Here we search for one setting. What biaxial strain in the (0001) plane brings the minimum direct gap of Ga8Se5S3 (P3m1) to 1.653 eV? We accept any result within 0.030 eV. The runs use GPAW with HSE06@PBE. The crystal structures were relaxed beforehand, with r2SCAN+D3(BJ). Keep in mind that we cannot pick any setting we like. Runs exist for -1, -0.5, 0, +0.5 and +1 % and nothing else.

First try: 0 %. This gives 1.910 eV.

The value is above the target. With a single point we cannot yet see the direction. We try -1 %. The result is 2.173 eV.

A linear estimate gives about +0.98 %. We pick +1 %, the closest available setting. The run gives 1.657 eV.

This is within the tolerance, and the search ends. In total we made three runs.